# Screening films that contain indium for a target ionisation energy

Using HSE06 in VASP 6.6.1, candidates from 13 films that contain indium are calculated one after another until one has an ionisation energy of 5.081 eV, within 0.040 eV. Structures were relaxed beforehand with PBEsol. The table lists the band gap of every candidate, taken from earlier calculations.

| candidate | crystal structure | film | band gap (eV) |
|---|---|---|---|
| AlInSi2O7(001) | – | 9 Å, In at the surface | 3.5 |
| Ga2InSb2As(11-20) | P3m1 | 8.6 Å | 1.4 |
| Ga4InAs5(100) | I-4 | 13.7 Å | 1.3 |
| InCuTe2(110) | I-42d | 6.5 Å | 0.9 |
| GaInO3(10-10) | P6_3/mmc | 11.5 Å | 2.5 |
| AlGa2In2P5(010) | Imm2 | 4.0 Å | 2.5 |
| Ga2InAs2P(11-20) | P3m1 | 8.1 Å | 1.8 |
| In2SbAs(11-20) | P3m1 | 8.9 Å | 1.6 |
| ScInS2(11-20) | – | 7 Å, S at the surface | 1.4 |
| In3SbP2(100) | I-4m2 | 4.3 Å | 1.8 |
| InCl(001) | – | 9 Å, In at the surface | 2.3 |
| In2AsP(11-20) | R3m | 4.2 Å | 2.3 |
| KMg3In2Bi3(100) | – | 7 Å, In at the surface | 0.5 |

The choice is guided by earlier results for films that contain indium: where the band gap is larger, the ionisation energy is mostly higher as well. The first candidate is In2SbAs(11-20). Its ionisation energy comes out at 5.262 eV. Above the target. A smaller band gap is tried with Ga2InSb2As(11-20) (1.4 eV), which gives 5.060 eV. This is the crystal that was sought, and the search ends.